Calculations with PBEsol in CP2K 2026.2 were used to find the pressure at which AlPt (P2_13) has a mean nearest-neighbour distance of 2.575 Å, within 0.001 Å. No setting other than 0, 2.5, 5 and 7.5 GPa is accessible to the calculations.

A first calculation at 0 GPa yielded 2.602 Å. So far the result is too high. It is known that pressure usually brings the atoms closer together. The search therefore moves to 2.5 GPa. There the value is 2.593 Å.

A linear estimate from the last two runs places the target near 7.5 GPa. We used the nearest available setting, 7.5 GPa, and obtained 2.575 Å. This lies within the tolerance of the target value. No further runs are needed.